Which of 13 crystals of three elements has an effective hole mass of 0.36 mₑ, within 0.08 mₑ? We calculate the effective hole mass one candidate at a time with PBEsol in GPAW. The table below lists the minimum direct gap for each candidate, taken from earlier calculations.

| candidate | structure | minimum direct gap (eV) |
|---|---|---|
| SrHfS3 | P3m1 | 1.598 |
| ZnSiO3 | R3c | 3.691 |
| Ba3GeS4 | Pm-3m | 1.346 |
| Na2CuBr3 | P-3m1 | 1.375 |
| BaGa2As2 | P2_1/c | 1.262 |
| CaWSe4 | I4_1/a | 0.362 |
| HfZnO3 | R3c | 3.549 |
| NaCu3O2 | R-3m | 1.280 |
| In2B3N5 | C2 | 2.435 |
| Al3AsP2 | Imm2 | 1.450 |
| Ga2GeTe | I-42d | 0.296 |
| Ga4As3P | Pc | 0.785 |
| Ag2SiTe3 | Cmc2_1 | 0.514 |

Among crystals of three elements, a larger minimum direct gap mostly goes with a larger effective hole mass, according to earlier results. This guides our choice of candidates. Ga2GeTe comes first. Its effective hole mass is 0.05 mₑ. The result falls short of the target. Next comes Ga4As3P, whose minimum direct gap is larger at 0.785 eV, and it yields 0.11 mₑ. A linear estimate from the last two results suggests a minimum direct gap of roughly 2.823 eV. The closest remaining candidate is In2B3N5 (2.435 eV), which yields 0.93 mₑ. A straight line through the last two results places the target at a minimum direct gap of about 1.288 eV. Among the remaining candidates, NaCu3O2 comes nearest, with 1.280 eV, and gives 0.78 mₑ. That is too high, so we take a crystal with a smaller minimum direct gap: BaGa2As2, with 1.262 eV. It gives 0.42 mₑ. With this the target 0.36 mₑ is reached, and this crystal is our answer. The search uses five runs.